The task is to find the strain along [001] under uniaxial stress at which the minimum direct gap of TiO2 (Pbcn) reaches 3.129 eV, within 0.006 eV. We answer it with LAK calculations in VASP. Calculations are available only at -0.8, 0, +0.8 and +1.6 %, so the answer has to be chosen from among these settings.

At 0 %, the first run gives a value of 3.096 eV.

Since the result is too low and a single point gives no direction, a second run at +0.8 % is needed. It yields 3.063 eV.

Taking the last two runs as points on a straight line puts the target at roughly -0.80 %. Running at -0.8 %, as near to that as the settings allow, gives 3.129 eV.

Since this lies within the tolerance of the target value, we stop here, having made three runs in total.